Calculations with PBEsol in VASP 6.6.1 were used to find at which pressure the minimum optical phonon frequency of MgSiO3 (R-3) came to 291 cm⁻¹, within 1 cm⁻¹. Only 0, 3, 6, 9 and 12 GPa were available as settings for the runs.

The first calculation was done at 0 GPa and gave 283 cm⁻¹.

The value from the first run, made at the edge of the available settings, was too low. This left settings on one side only. 6 GPa came next and gave 298 cm⁻¹.

From the last two runs, a linear estimate placed the target near 3.2 GPa. The closest setting that could be used was 3 GPa, where the value was 291 cm⁻¹.

That value was close enough to 291 cm⁻¹, and the search stopped there, having taken three runs.